I searched for the pressure at which the band gap of NaYS2 (R-3m) comes to 1.961 eV, with a tolerance of 0.004 eV, running LDA in SIESTA 5.4.2. Keep in mind that I can only compute at 0, 0.5, 1 and 2 GPa.

I started at 0 GPa and got 1.970 eV. With the first run placed at one end of the range of settings and its result too high, all remaining candidates lie on a single side. Among them, 1 GPa comes next, and it gives 1.928 eV.

Since 0 GPa and 1 GPa bracket the target, the next run was at 0.5 GPa, between the two. That gives 1.949 eV. Between the neighbouring settings 0 GPa and 0.5 GPa, the result crosses 1.961 eV, yet both miss the tolerance. The best I have is 0 GPa, at 1.970 eV. If you draw a straight line between the two, it reaches 1.961 eV at about 0.21 GPa.